From 10 films that contain chlorine, find one with an electron affinity of 1.303 eV, to within 0.100 eV. Candidates are calculated singly with PBE0@PBE in GPAW 26.7.0. All structures come from an earlier relaxation with PBEsol, a different method.

Known band gaps of the candidates, from earlier calculations, are listed below.

```
candidate          crystal structure                    film  band gap (eV)
Mg2PCl(11-20)                  P-6m2                  11.2 Å            3.1
BaCaH2Cl2(100)                     –  9 Å, Ca at the surface            5.9
Na2BrCl(110)                  P4/mmm                  11.5 Å            6.6
KCl(001)                   rock salt                  12.5 Å            7.0
AgBiSCl2(100)                   Cmcm                   6.0 Å            3.7
Ca2BrCl3(11-20)                P-6m2                   9.4 Å            6.1
CsMgCl3(10-10)              P6_3/mmc                  12.5 Å            7.2
Rb2LiRhCl6(10-10)              P-3m1                  11.9 Å            4.2
K2PtCl6(110)                   Fm-3m                  10.3 Å            4.0
Li4PCl(11-20)                   R-3m                   4.2 Å            3.1
```

For films that contain chlorine, earlier results suggest that a larger band gap mostly comes with a smaller electron affinity. The candidates are picked with this in mind. The search begins with K2PtCl6(110), which gives 4.463 eV. Above the target: a larger band gap is needed, and CsMgCl3(10-10), at 7.2 eV, gives 0.479 eV. The straight line through the last two points meets the target at a band gap near 6.5 eV. The candidate closest to this is Na2BrCl(110) (6.6 eV): 1.278 eV. This is the crystal that was looked for, so the search ends here.